## Setting the mean nearest-neighbour distance of Co5Cu (P-62m) by strain along [1-100] under uniaxial stress

This memo tracks a search on Co5Cu (P-62m). The strain along [1-100] under uniaxial stress is varied until the mean nearest-neighbour distance is 2.482 Å within 0.001 Å. All runs use PET-OMat-S in UPET. The run grid is fixed at 0, +1.2, +2.4 and +3.6 %. Points between these settings cannot be run.

Run 1 at +3.6 % gives 2.477 Å. The first run used a setting at the end of the range. Its result was too low. Only settings on one side remain. The next run uses +1.2 %. It gives 2.485 Å. A straight line through the last two runs reaches the target at about +2.1 %. The nearest available setting is +2.4 %. It gives 2.481 Å. That meets the target of 2.482 Å within the tolerance. No further runs are needed.